## Adjusting biaxial strain in the (11-20) plane to reach a chosen minimum direct gap in Mg2GeSnO6 (R3)

Aim: find the biaxial strain in the (11-20) plane at which the minimum direct gap of Mg2GeSnO6 (R3) reaches 2.63 eV, within 0.03 eV. Calculations with SCAN in GPAW 26.7.0 answer this. The crystal structures were relaxed beforehand with PBE, a different method. Runs are possible only at -2, -1, 0, +1 and +2 %.

Run 1 is at 0 %. It gives 2.96 eV. This is too high. The direction is not yet known, so a second run is made at -1 %. It gives 3.05 eV. This moved away from the target. Going the other way, to +1 %, gives 2.79 eV. A linear estimate from the last two runs gives about +2.2 %. The run is made at +2 %, the nearest setting. Result: 2.62 eV. The target 2.63 eV is met within the tolerance. The search ends here.